**Finding a crystal with a given band gap among crystals that contain magnesium**

The search runs over 12 crystals that contain magnesium. The target band gap is 0.41 eV, within 0.10 eV. One candidate at a time gets an LDA calculation in FLEUR. Before these calculations, the crystal structures had been relaxed. The method for that was HSE06. Each candidate comes with a known mean atomic mass. The table shows these values.

| candidate | mean atomic mass (u) |
|---|---|
| Mg2SeS (P-4m2) | 39.9 |
| MgSiO3 (Cmcm) | 20.1 |
| Mg2GaAgTe4 (I-42m) | 92.1 |
| Mg2NiO3 (Immm) | 25.9 |
| MgCdS2 (P3m1) | 50.2 |
| MgO (wurtzite) | 20.2 |
| MgPb2S3 (P-3m1) | 89.1 |
| MgGeSbAs (I2_12_12_1) | 73.4 |
| Sr2MgS3 (P-3m1) | 49.3 |
| MgZnS2 (P3m1) | 38.5 |
| La2MgSiO6 (R-3) | 42.6 |
| MgGeAs2 (I-42d) | 61.7 |

Earlier results give us a hint for crystals that contain magnesium. Those with a higher mean atomic mass mostly have a smaller band gap. We let this guide the choice. First up is MgSiO3, which gives 5.13 eV. Above target. We go to MgPb2S3, with its higher mean atomic mass of 89.1 u, and get 0.38 eV. This is close enough to 0.41 eV. So this crystal is the one we wanted.